In this exercise, we search 12 crystals of space group C222 for one with an effective electron mass of 0.407 mₑ, to within 0.020 mₑ. Each candidate is calculated separately with PBE in VASP.

From earlier calculations we already know the band gap of every candidate. Here they are:

```
candidate     band gap (eV)
Hf2SiGeO8             3.272
Ge2SnO6               2.378
MgZnCd3Te4Se          0.875
Al6Sb4AsP             0.853
Ti3Pt3SiGe2           0.863
Zr3GeO8               3.615
ZrGe3O8               2.282
Hf2GeO6               4.349
HfSiGe2O8             2.807
Sn2CO6                1.559
Ge2CO6                3.192
Si2CO6                5.894
```

For crystals of space group C222, a larger band gap mostly goes with a larger effective electron mass, according to earlier results. This helps us decide which candidate to try. First we calculate Si2CO6 and obtain 0.544 mₑ. The result is above the target. We therefore pick a crystal with a smaller band gap, Hf2GeO6 (4.349 eV), and get 0.642 mₑ. With Hf2GeO6, the result moved the wrong way. The rule of thumb does not always hold, so other things besides the band gap matter. The search continues. Since we are above the target, we move to a smaller band gap and try Zr3GeO8, with a band gap of 3.615 eV. This gives 1.691 mₑ. Zr3GeO8 does not follow the rule of thumb and moves us away from the target. The band gap is only a rough guide, so we carry on. Since we are above the target, we move to a smaller band gap and try Al6Sb4AsP, with a band gap of 0.853 eV. This gives 0.128 mₑ. The last two results, joined by a straight line, point to a band gap of about 1.346 eV. Among those left, Sn2CO6 is closest at 1.559 eV. It gives 0.403 mₑ. This lies within the tolerance of the target, so we have found our crystal.